In this section I look for the share of Pd replaced by Pt that brings the lattice parameter a of Pd (fcc) to 3.8923 Å, within 0.0020 Å, with calculations done in Quantum ESPRESSO at the PBEsol level. Only the settings 0, 25, 50, 75 and 100 % were available for the runs.

A first run was made at 100 % and gave 3.9127 Å. Run one used an end setting and came out too high. That leaves settings on one side only. Next is 75 %, which gives 3.9016 Å. According to a straight line through the last two points, the target lies at about 54 %. The nearest setting that can be used is 50 %, which gives 3.8918 Å. This meets the target of 3.8923 Å within the tolerance, which brought the search to an end.